## Adjusting the pressure to obtain a given net spin moment per atom in La2ScFeO6 (P4/mmm)

This section describes how I searched for the pressure at which the net spin moment per atom of La2ScFeO6 (P4/mmm) equals 0.276 μB within 0.009 μB, with calculations at the r2SCAN level in the unnamed code. The structures used here are those obtained from an earlier relaxation with PBEsol. Only 0, 5, 10 and 20 GPa can be used as settings.

Starting at 0 GPa, I obtain 0.412 μB. First run: an extreme setting, and the value is too high. There is nothing further out in that direction, so the search moves the other way. 5 GPa gives 0.381 μB.

A straight line through the last two runs reaches the target at about 21.9 GPa. The nearest available setting is 20 GPa, which gives 0.237 μB. Since the results at 5 GPa and 20 GPa bracket the target, the next run was at 10 GPa, between the two. It yields 0.272 μB. That is close enough to the target of 0.276 μB, and no further runs were needed.

Below, each run mentioned in the text appears in the order in which I performed it.

| pressure (GPa) | net moment per atom (μB) |
|---|---|
| 0 | 0.412 |
| 5 | 0.381 |
| 20 | 0.237 |
| 10 | 0.272 |